For Al2GaIn2As5 (R3m), the biaxial strain in the (11-20) plane required for a volume per atom of 24.40 Å³ within 0.06 Å³ is located by successive PBEsol runs in VASP 6.6.1. Calculations are available only at the following settings: -3, -2, -1 and 0 %.

The search starts at 0 %, giving 24.92 Å³.

The result so far is too high. Given that stretching a crystal usually gives it more volume, -2 % is chosen next and yields 24.28 Å³.

The target lies between the results at -2 % and 0 %. The intermediate setting -1 % gives 24.59 Å³.

No setting meets the tolerance. The target of 24.40 Å³ lies between the results for -2 % and -1 %, which are neighbouring settings, but neither result is close enough. The closest is -2 %, at 24.28 Å³. Linear interpolation between the two places the target at about -1.6 %.